To find at which pressure the longitudinal speed of sound of LaAgSb2 (P4/nmm) comes to 3.982 km/s, within 0.030 km/s, we ran calculations with PBEsol in VASP 6.6.1. Calculations can be run only at the following settings: 0, 2, 4 and 8 GPa.

The first run, at 0 GPa, gives 3.848 km/s.

The starting setting sat at the edge of what is available, and the value it produced is too low. That leaves only settings on one side. Running 2 GPa next gives 3.996 km/s.

That is within the accepted range of the target, so the search finishes here.

Interpolation between the runs puts the exact value of 3.982 km/s at about 1.81 GPa.